**Finding the share of Zn replaced by Hg that gives ZnSe (wurtzite) a chosen volume per atom**

My aim was to find the share of Zn replaced by Hg for which the volume per atom of ZnSe (wurtzite) comes to 24.3 Å³ with an accuracy of 0.3 Å³. I did this with r2SCAN in the unnamed plane-wave code. The settings available to me were 0, 25, 50, 75 and 100 %, and no others.

The first calculation was at 50 %, and the result was 26.0 Å³. The first result was too high. To see which direction would bring it down, I also calculated at 75 % and got 27.7 Å³. A straight line through the last two runs reaches the target at about 25 %. The nearest setting I could use was 25 %, and it gave 24.3 Å³. Because this result is within the tolerance of the target, I did not need any further runs.